The exercise asked at which strain along [0001] under uniaxial stress the mean nearest-neighbour distance of Si3Ge (P3m1) reached 2.3689 Å, within 0.0006 Å. Calculations with r2SCAN in VASP 6.6.1 were used to answer it. The available settings were -1.5, -1, -0.5 and 0 %, and no calculations were made between or beyond them.

A first run was made at -1.5 %. It gave 2.3566 Å. The result so far was too low. Since stretching a crystal usually moves its atoms apart, the next run used -0.5 %, which gave 2.3652 Å.

The linear estimate from the last two runs was about -0.07 %. The closest setting available was 0 %, and it gave 2.3690 Å. With 2.3690 Å at 0 %, the target of 2.3689 Å was met after three runs.